This page tracks a search: what biaxial strain in the (001) plane brings the density of BaTiO3 (I4/m) to 4.946 g/cm³, to within 0.010 g/cm³? The calculations use r2SCAN in VASP. The workflow accepts only -2, -1, 0, +1 and +2 % as settings, so the answer has to come from this list.

We start at -2 % and get 5.205 g/cm³. With the value too high, we turn to -1 %, because stretching a crystal usually lowers its density. This run gives 5.138 g/cm³. From the last two runs, a linear estimate gives about +1.9 %. The nearest setting we can use is +2 %, and it gives 4.944 g/cm³. With this result inside the tolerance, the search is complete.